We have been determining, by calculation with PBEsol in VASP, which strain along [001] under uniaxial stress gives FeSn2 (I4/mcm) a volume per atom of 17.915 Å³ to within 0.020 Å³. Our runs are restricted to -2, -1, 0, +1 and +2 %, which means any answer must come from among these points.

We began at 0 % and obtained 18.135 Å³. The value obtained so far was too high, and since stretching a crystal usually gives it more volume, the search moved to -1 %, which gave 18.021 Å³.

From a linear estimate based on the last two runs we expected the target at about -1.9 %, so we ran at -2 %, the closest setting available, and obtained 17.912 Å³. This lies within the tolerance, so the search ended here after three runs.